At which pressure does the lattice parameter b of Ga2O3 (C2/m) come to 3.0484 Å, within 0.0020 Å? I answered this with calculations using GFN1-xTB in tblite 0.8.0. Only 0, 1.5, 3 and 6 GPa can be used as settings.

At 1.5 GPa, the first calculation yields 3.0525 Å.

The value so far is too high. Since pressure usually shortens the lattice parameters, I moved to 6 GPa, which gave 3.0187 Å.

Because the results at 1.5 GPa and 6 GPa lie on either side of the target, I tried 3 GPa next. This gives 3.0408 Å.

The search ends without a setting inside the tolerance. Settings 1.5 GPa and 3 GPa are neighbours and bracket the target of 3.0484 Å, yet both miss it. I report 1.5 GPa as the closest, giving 3.0525 Å, and a linear interpolation between 1.5 GPa and 3 GPa places the target at roughly 2.0 GPa.